The question here is at which pressure the density of Si4Ge2PbC3 (R3m) reaches 5.71 g/cm³, within 0.02 g/cm³. We'll answer it with r2SCAN+rVV10 calculations in VASP. Keep in mind that the choices are 0, 2, 4, 6 and 8 GPa. We can't do a run at any other setting.

Our first run is at 2 GPa, and it comes out at 5.61 g/cm³.

We know that pressure raises the density. With the current value too low, the sensible next step is 6 GPa, and that gives 5.80 g/cm³.

A linear estimate based on the last two runs says about 4.1 GPa. The nearest setting we have is 4 GPa, giving 5.71 g/cm³.

This result meets the target within the tolerance, and with three runs made, we're finished.